Which pressure gives the wanted lattice parameter a for TaVO5 (P2_1/m)

I look for the pressure that gives TaVO5 (P2_1/m) a lattice parameter a of 3.9203 Å, within 0.0040 Å. Method: PET-OMat-S, run in UPET 0.3.1. I have no settings other than 0, 1.5, 3, 4.5 and 6 GPa to work with.

I start at 4.5 GPa. It gives 3.8844 Å. The value so far is too low. Since pressure usually shortens the lattice parameters, I moved to 1.5 GPa, which gave 3.9212 Å. That is within the tolerance, so I stop here. Interpolating between runs, I expect exactly 3.9203 Å at about 1.57 GPa.